### Matching the shear modulus to a target across crystals that contain oxygen

One of 11 crystals that contain oxygen is wanted whose shear modulus is 30.03 GPa within 3.00 GPa. The shear modulus comes from PBEsol+U runs in the unnamed code, one crystal per run.

The volume per atom of each candidate is known from earlier calculations:

```
candidate,structure,volume per atom (Å³)
BaSrHf2O6,Cmmm,14.0
BaSrHfTiO6,Pmmm,13.2
CuScO2,R-3m,12.6
SnSiO4,F-43m,22.4
ZrHfTiGeO8,P2,12.5
TiSiO4,Cmmm,9.1
TiSiO4,F-43m,20.7
Ca2CrWO8,I-4m2,14.2
Mg3Zn2CdO6,P31m,12.5
Sr2HfGeO6,Fm-3m,12.3
BaSrZrTiO6,F-43m,13.2
```

Guide for the choice: in earlier results for crystals that contain oxygen, the shear modulus was mostly lower where the volume per atom was larger.

The first candidate is SnSiO4, with a shear modulus of 22.20 GPa.

Too low, so next comes a crystal with a smaller volume per atom: TiSiO4 (F-43m), at 20.7 Å³. It gives 25.63 GPa.

The value falls short of the target, so the next candidate has a smaller volume per atom. Ca2CrWO8, at 14.2 Å³, gives 28.92 GPa.

That is the crystal sought. Search complete after three runs.